This search looks among 14 films that contain yttrium for one with an ionisation energy of 3.858 eV, within 0.100 eV. Candidates are calculated one by one with PBEsol in VASP. The table below shows the band gap for each candidate. The values come from earlier calculations.

| candidate | crystal structure | film | band gap (eV) |
|---|---|---|---|
| YScInN3(11-20) | P3m1 | 6.6 Å | 0.904 |
| YScIn2N4(010) | – | 9 Å, Y at the surface | 1.393 |
| CaYAsS(110) | P4/mmm | 5.7 Å | 0.673 |
| LaLuY2O6(11-20) | P3m1 | 3.7 Å | 2.857 |
| Y2Sc3N5(010) | Immm | 4.6 Å | 0.436 |
| YAgTe2(100) | P-42_1m | 6.9 Å | 1.328 |
| Y2ScAlO6(11-20) | P-6m2 | 5.3 Å | 2.962 |
| YScAlN3(11-20) | P3m1 | 8.0 Å | 0.687 |
| Y3ScO6(0001) | – | 10 Å, Sc at the surface | 3.234 |
| YNbO4(100) | P2_1 | 15.3 Å | 2.556 |
| YSc2AlN4(010) | Cm | 6.3 Å | 1.606 |
| NaYS2(11-20) | R-3m | 9.8 Å | 1.814 |
| Y2HfGeO7(010) | Cm | 13.9 Å | 3.674 |
| YAlO3(100) | Pnma | 8.0 Å | 3.504 |

We choose candidates using a trend in earlier results for films that contain yttrium. In these, the ionisation energy is mostly higher when the band gap is larger.

The first candidate is Y3ScO6(0001). Its ionisation energy comes out at 5.006 eV. This is too high, so the next candidate has a smaller band gap: NaYS2(11-20), with 1.814 eV. It gives 4.733 eV. Too high. A crystal with a smaller band gap is next. YScInN3(11-20) has 0.904 eV and gives 3.839 eV. This is the crystal we were looking for. No more candidates are needed.